Finding which of the 9 crystals that contain bromine has an effective hole mass of 0.91 mₑ, within 0.02 mₑ, meant calculating the candidates one after the other, which I did with PBE in VASP. I should add that the structures used here had already been relaxed with PBEsol.

For each candidate, the band gap is known from earlier calculations. Here they are:

| candidate | structure | band gap (eV) |
|---|---|---|
| Cs2CdPbBr6 | Fm-3m | 1.76 |
| LaSc2S4Br | P4/mmm | 0.76 |
| KLi3Tl2I3Br3 | Cm | 2.62 |
| K2Li3TlI3Br3 | Cm | 3.41 |
| CdHBrO | P6_3mc | 1.69 |
| Cs3I2Br | Cmmm | 3.95 |
| Cs2Pb2Br3Cl3 | Pmmm | 1.60 |
| CuAgBr2 | R3m | 0.46 |
| Cs2BrCl | P4/mmm | 4.88 |

For crystals that contain bromine, earlier results show the band gap and effective hole mass mostly rise together: where the band gap is larger, the effective hole mass is mostly larger as well. That guided the choice.

The first candidate was CuAgBr2, with an effective hole mass of 0.49 mₑ.

The value fell short, so I went on to KLi3Tl2I3Br3, whose band gap of 2.62 eV is larger. It came out at 0.86 mₑ.

On a straight line through the previous two points the target falls at a band gap of about 2.91 eV. Taking the nearest candidate left, K2Li3TlI3Br3 (3.41 eV), gave 0.92 mₑ.

That makes this crystal the one being looked for, and the search stops here.